This search runs through 10 crystals that contain titanium, one calculation at a time, until one has a Debye temperature of 528.8 K, within 10.0 K. All calculations use PET-MAD-S 1.6 in UPET 0.3.1.

The following table shows the mean atomic mass of each candidate, a property available before the search begins.

| candidate | mean atomic mass (u) |
|---|---|
| Ti2AlCu (Pmmm) | 46.6 |
| TiVW2C2 (Pm) | 81.8 |
| ZrTiPt2Si4 (Pm) | 80.2 |
| HfTiMoSi6 (P2) | 54.5 |
| TiIr2W (P4/mmm) | 154.0 |
| HfTi5CN5 (Cm) | 41.7 |
| Ti4AlSiN2 (P-6m2) | 34.3 |
| HfTiNbN3 (I4mm) | 60.2 |
| Hf3Ti2NbN6 (Amm2) | 67.3 |
| TiNbSi2 (Pmmm) | 49.2 |

In earlier results for crystals that contain titanium, the mean atomic mass and the Debye temperature have mostly moved in opposite directions, so that a higher mean atomic mass meant a lower Debye temperature. The search follows this trend. For Ti4AlSiN2, tried first, the Debye temperature is 713.9 K. This is too high, so the next candidate should have a higher mean atomic mass: ZrTiPt2Si4, with 80.2 u. It gives 351.1 K. Joining the last two results with a straight line points to a mean atomic mass near 57.7 u. The closest remaining candidate is HfTiNbN3, at 60.2 u, which yields 556.6 K. A straight line through the last two results puts the target at a mean atomic mass of about 62.9 u. Of the candidates left, Hf3Ti2NbN6 comes nearest (67.3 u), and it gives 529.0 K. That result lies within the tolerance, which makes this crystal the one being sought. The search ends after four runs.